Candidates from crystals of space group P-3m1 for a given density

Target: a density of 4.8 g/cm³, within 0.2 g/cm³, for one of 8 crystals of space group P-3m1. Calculations are done one at a time with PBEsol in VASP 6.6.1.

Listed below is the mean atomic mass of every candidate, known in advance.

```json
[
  {"candidate": "La2ScAs3", "mean atomic mass (u)": 91.26},
  {"candidate": "CdI2", "mean atomic mass (u)": 122.07},
  {"candidate": "Rb", "mean atomic mass (u)": 85.47},
  {"candidate": "MgAl2C2", "mean atomic mass (u)": 20.46},
  {"candidate": "MgO", "mean atomic mass (u)": 20.15},
  {"candidate": "WSeS", "mean atomic mass (u)": 98.29},
  {"candidate": "MgSn2Se3", "mean atomic mass (u)": 83.11},
  {"candidate": "MgPb2Se3", "mean atomic mass (u)": 112.60}
]
```

Choice of candidate uses a trend from earlier results: among crystals of space group P-3m1, those with a higher mean atomic mass mostly have a higher density.

Beginning with WSeS gives 8.4 g/cm³. The result is above target. Next comes MgAl2C2, whose mean atomic mass is lower at 20.46 u, and it gives 3.0 g/cm³. The result lies below the target. The next candidate therefore has a higher mean atomic mass: MgSn2Se3, at 83.11 u, which gives 5.6 g/cm³. After three runs, still no crystal found. Target: 4.8 g/cm³. Going by the results and the search rule, the mean atomic mass of the wanted crystal should lie between 20.46 u and 83.11 u. None of the remaining candidates lies there. The nearest result was that of MgSn2Se3, 5.6 g/cm³.